Determination of the biaxial strain in the (001) plane yielding a specified band gap for Ga2In2GeO8 (C2/m)

A band gap of 1.974 eV, within 0.010 eV, was sought for Ga2In2GeO8 (C2/m) by varying the biaxial strain in the (001) plane. All runs were performed with revTPSS in VASP 6.6.1. The crystal structures had previously been relaxed with r2SCAN. Results can be obtained at -3, -2, -1 and 0 %, and at no other settings.

The search was begun at 0 %, where 1.700 eV was obtained. Since the first run, at the outermost setting, gave too low a value, only one direction was left open. Accordingly, -2 % was examined next, and 1.884 eV was obtained. A straight line through the last two runs reaches the target at about -3.0 %. The nearest available setting, -3 %, gave 1.980 eV. The target is thus reached at -3 %, with 1.980 eV.